The aim is to find, among 14 crystals of space group Pmm2, one with a minimum direct gap of 3.029 eV to within 0.100 eV. Each candidate was calculated in turn with LAK in VASP 6.6.1. From earlier calculations, the candidates have the following mean nearest-neighbour distances:

```json
[
  {"candidate": "MgZn3O4", "mean nearest-neighbour distance (Å)": 1.9846},
  {"candidate": "Ca3SbAs", "mean nearest-neighbour distance (Å)": 3.0195},
  {"candidate": "BaHf2PbO6", "mean nearest-neighbour distance (Å)": 2.1947},
  {"candidate": "MgZn3S4", "mean nearest-neighbour distance (Å)": 2.3728},
  {"candidate": "GaIn3As3P", "mean nearest-neighbour distance (Å)": 2.5921},
  {"candidate": "KScZr2O6", "mean nearest-neighbour distance (Å)": 2.0872},
  {"candidate": "ZrHfGe2O6", "mean nearest-neighbour distance (Å)": 2.0499},
  {"candidate": "ZrHfSn2O6", "mean nearest-neighbour distance (Å)": 2.0942},
  {"candidate": "Ba2ScTaO6", "mean nearest-neighbour distance (Å)": 2.1688},
  {"candidate": "MgCdSeS", "mean nearest-neighbour distance (Å)": 2.5297},
  {"candidate": "Al4SbAs3", "mean nearest-neighbour distance (Å)": 2.5129},
  {"candidate": "ZnCdSeS", "mean nearest-neighbour distance (Å)": 2.4731},
  {"candidate": "ZrHfPb2O6", "mean nearest-neighbour distance (Å)": 2.1369},
  {"candidate": "TaNb3N4", "mean nearest-neighbour distance (Å)": 2.2385}
]
```

Going by earlier results for crystals of space group Pmm2, candidates with a larger mean nearest-neighbour distance should mostly have a smaller minimum direct gap, so the choice is made on that basis.

The first candidate is ZnCdSeS, with a minimum direct gap of 1.696 eV. The result is below the target, so we moved to ZrHfPb2O6, whose mean nearest-neighbour distance is smaller at 2.1369 Å. It gives 3.057 eV. This crystal matches the target of 3.029 eV, and the search stops.